# The maximum zone-centre phonon frequency without LO shift of crystals of two elements and the search for a target value

Which of 13 crystals of two elements has a maximum zone-centre phonon frequency without LO shift of 672 cm⁻¹, within 40 cm⁻¹? To find out, the maximum zone-centre phonon frequency without LO shift is calculated with vdW-DF3-opt2 in Quantum ESPRESSO for one candidate at a time. For every candidate we already know the mean atomic mass, as given in the following table.

| candidate | structure | mean atomic mass (u) |
|---|---|---|
| BN | Fmm2 | 12.41 |
| Zr3C2 | P-3m1 | 59.54 |
| MoB | Cmcm | 53.38 |
| TiS2 | rutile | 37.33 |
| MgB2 | P6/mmm | 15.31 |
| AlRu | CsCl type | 64.03 |
| Si5Sn | I-4m2 | 43.19 |
| TaAl3 | I4/mmm | 65.47 |
| ZnS | wurtzite | 48.72 |
| NiPt | CsCl type | 126.89 |
| CO | P2_13 | 14.00 |
| SiS2 | CdI2 type | 30.74 |
| AlNi | CsCl type | 42.84 |

For crystals of two elements, earlier results indicate that the maximum zone-centre phonon frequency without LO shift is mostly lower where the mean atomic mass is higher. The choice of candidates follows this trend. The search opens with AlRu, which gives 314 cm⁻¹. Too low. Following the rule of thumb, we move to a lower mean atomic mass and calculate Si5Sn (43.19 u), which gives 471 cm⁻¹. From a straight line through the two latest results, the target should be near a mean atomic mass of 16.51 u. The nearest candidate left is MgB2, at 15.31 u, with a result of 684 cm⁻¹. With this value inside the tolerance, the search is complete after three runs, and this crystal is the one sought.